We look for a crystal with a mean nearest-neighbour distance of 2.207 Å, within 0.030 Å, among 12 crystals of space group I4/mcm. Each candidate is calculated separately with PBEsol, using VASP.

For all candidates, the mean atomic mass is known in advance, as shown below.

| candidate | mean atomic mass (u) |
|---|---|
| AlPd3 | 86.6 |
| EuTiO3 | 49.6 |
| Ba3SiO5 | 57.8 |
| ZnTl3Cl5 | 95.1 |
| Sr3TiO5 | 43.4 |
| Y5Pt2Bi | 130.5 |
| AgGaS2 | 60.4 |
| CaBe2N2 | 17.2 |
| MnCo2 | 57.6 |
| TiSi2 | 34.7 |
| InAu2 | 169.6 |
| TiSb2 | 97.1 |

Among crystals of space group I4/mcm, a higher mean atomic mass has mostly gone together with a larger mean nearest-neighbour distance in earlier results, and the search uses this as a guide.

The first calculation, for Y5Pt2Bi, yields a mean nearest-neighbour distance of 2.975 Å.

To bring the value down toward the target, we move to a lower mean atomic mass with Sr3TiO5, whose mean atomic mass is 43.4 u. Its result is 2.139 Å.

Joining the last two results with a straight line points to a mean atomic mass of about 50.5 u. Among those still untried, EuTiO3 (49.6 u) is nearest, and its result is 2.065 Å.

Against the rule of thumb, EuTiO3 gave a value further from the target. The mean atomic mass alone does not decide the outcome, and the search goes on. Since the last result is too low, AgGaS2 is chosen next for its higher mean atomic mass of 60.4 u. The calculation gives 2.383 Å.

A straight line through the last two results puts the target at a mean atomic mass of about 54.4 u. Of the candidates left, MnCo2 (57.6 u) comes nearest, and it gave 2.199 Å.

This crystal meets the requirement, and the search is complete after five runs.